Calculations with PBE in VASP 6.6.1 are used to find at which biaxial strain in the (001) plane the volume per atom of Al4As3P (Amm2) equals 22.63 Å³, within 0.03 Å³. Calculations are available only at -2.4, -1.6, -0.8 and 0 %.

The first run, at 0 %, gives 22.84 Å³.

The value found up to this point is too high. Stretching a crystal usually gives it more volume, so the search moves to −1.6 %, where the result is 22.44 Å³.

On a straight line through the last two runs, the target falls at roughly −0.84 %. The next run is therefore at −0.8 %, which gives 22.64 Å³.

The result is within the tolerance, and with that the search is complete after three runs.